The aim of this part of the work was to locate the pressure for which the mean nearest-neighbour distance of Sc4AlN5 (I4/mmm) equals 2.1369 Å within a tolerance of 0.0010 Å. The calculations were carried out with r2SCAN in the unnamed code. Since runs are possible only at 0, 2.5, 5, 7.5 and 10 GPa, the answer is restricted to these values.

We began at 7.5 GPa, where the calculation yields 2.1176 Å. It is known that pressure usually brings the atoms closer together. As the current result was too low, this pointed to 2.5 GPa as the next setting, and the run there gave 2.1300 Å. The straight line defined by the last two results crosses the target at approximately -0.3 GPa, so the next run was made at 0 GPa, the nearest available setting. It yields 2.1364 Å. This value lies within the tolerance, so the search was complete after three runs.